We searched among 14 films that contain sodium for one with a surface energy of 0.50 J/m², within 0.03 J/m², calculating the surface energy of one candidate at a time with MACE-MPA-0 in MACE.

The table below lists the mean nearest-neighbour distance of each candidate, taken from earlier calculations.

```
candidate         crystal structure    film  mean nearest-neighbour distance (Å)
NaYBi(100)                   I4/mmm   6.7 Å                                 3.19
Na3Li3Sb2(11-20)               P3m1  12.7 Å                                 2.91
KNaTe(001)                     Pnma  18.5 Å                                 3.22
NaAlGe(100)                  P4/nmm   6.3 Å                                 2.74
NaLaO2(11-20)                  R-3m   5.5 Å                                 2.33
NaNbS2(10-10)              P6_3/mmc   5.9 Å                                 2.55
NaBi(110)                    P4/mmm   9.6 Å                                 3.30
NaAgO2(100)                    C2/m  11.2 Å                                 2.14
NaSn2As2(11-20)                R-3m   4.1 Å                                 2.69
Na6BiSb(11-20)                P-6m2   8.1 Å                                 3.09
Na2La2Sb2O(100)                Imm2   4.7 Å                                 2.66
NaTaO3(001)                    Pnma  10.9 Å                                 2.01
Na3AlP2(001)                   Ibam   9.0 Å                                 2.57
NaMgAs(001)                  P4/nmm   7.2 Å                                 2.91
```

The choice was guided by earlier results for films that contain sodium: among them, a larger mean nearest-neighbour distance mostly came with a lower surface energy.

A first run was made for NaSn2As2(11-20), giving 0.39 J/m².

The value lay below the target, so the search moved to a smaller mean nearest-neighbour distance. For Na3AlP2(001), with 2.57 Å, the calculation gave 0.54 J/m².

The last value exceeded the target, so Na2La2Sb2O(100), with its larger mean nearest-neighbour distance of 2.66 Å, was calculated next, giving 0.50 J/m².

This crystal fell within the tolerance, so the search was complete after three runs.